## Setting thickness of a film with (001) faces to reach a given band gap in ZnS (P4_2/mnm)

Search over thickness of a film with (001) faces for ZnS (P4_2/mnm). Goal: band gap = 3.527 eV within 0.020 eV. Runs: HSE06@PBE, GPAW 26.7.0. Input structures: relaxed with r2SCAN. Runs are available only at 3.8, 7.6, 11.4 and 15.2 Å.

At 7.6 Å: 3.763 eV.

Above target, direction unknown from one point. Second run at 11.4 Å gives 3.580 eV.

Still short of the target. Further on at 15.2 Å gives 3.534 eV.

That meets the tolerance. No further runs needed.